## Screening crystals that contain germanium for a crystal with a given formation energy

Suppose we need a crystal with a formation energy of 0.23 eV/atom, within 0.04 eV/atom, from a set of 8 crystals that contain germanium. Calculations with LDA in VASP are done for one candidate after another.

We begin from the volume per atom of each candidate, known from earlier calculations and shown in the table below.

| candidate | structure | volume per atom (Å³) |
|---|---|---|
| Ti3Ir3Si2Ge | P-62m | 14.37 |
| Ni2PdRuGe4 | Pm | 13.98 |
| LaNbSiGeO8 | I-4m2 | 11.92 |
| Ge3Pb | C2/m | 26.66 |
| NiPdGe2 | P2_1/m | 14.17 |
| SiGe2Sn | P2 | 19.30 |
| Mg2Ge | antifluorite | 20.88 |
| Ge2Sn2SeS | P4mm | 21.34 |

Since earlier results for crystals that contain germanium show that a larger volume per atom mostly goes with a higher formation energy, this trend serves as a guide in the search. The first candidate is NiPdGe2, and its formation energy comes out as -0.44 eV/atom. Being below the target, this points to a larger volume per atom, so we try SiGe2Sn at 19.30 Å³. It yields 0.22 eV/atom. It matches the target of 0.23 eV/atom, and the search stops with this crystal.